In this example we had 10 crystals that contain cobalt and wanted to find one with a maximum zone-centre phonon frequency without LO shift of 273 cm⁻¹, within 6 cm⁻¹. We calculated the maximum zone-centre phonon frequency without LO shift with r2SCAN in the unnamed code, one candidate at a time. For every candidate, the mean atomic mass was known in advance. It is given in the table below.

```
candidate,structure,mean atomic mass (u)
CoNiO2,R-3m,37.41
Fe2CoPb,F-43m,94.46
AlCo,CsCl type,42.96
Fe2CoSn,F-43m,72.33
CoGe2,fluorite,68.06
Nb5Co4W,P4/mmm,88.41
AlFeCo2,Heusler,50.17
Fe2CoGe,F-43m,60.81
Fe2CoSi,F-43m,49.68
FeCo2,I4/mmm,57.90
```

Among crystals that contain cobalt, a higher mean atomic mass had mostly gone together with a lower maximum zone-centre phonon frequency without LO shift in earlier results. This pattern helped us decide which candidate to try.

The first candidate was Fe2CoPb, and its maximum zone-centre phonon frequency without LO shift came out as 216 cm⁻¹.

We were below the target. Following the rule of thumb, we tried Nb5Co4W, whose mean atomic mass of 88.41 u is lower. The result was 255 cm⁻¹.

Since the value was too low, the next candidate needed a lower mean atomic mass. We took Fe2CoSn (72.33 u), which gave 248 cm⁻¹.

Here the rule of thumb failed: the result for Fe2CoSn was further from the target than before. Other things besides the mean atomic mass played a part, so we went on. Since the value was too low, the next candidate needed a lower mean atomic mass. We took Fe2CoGe (60.81 u), which gave 271 cm⁻¹.

Since this matched the target of 273 cm⁻¹ closely enough, we had found the crystal we wanted.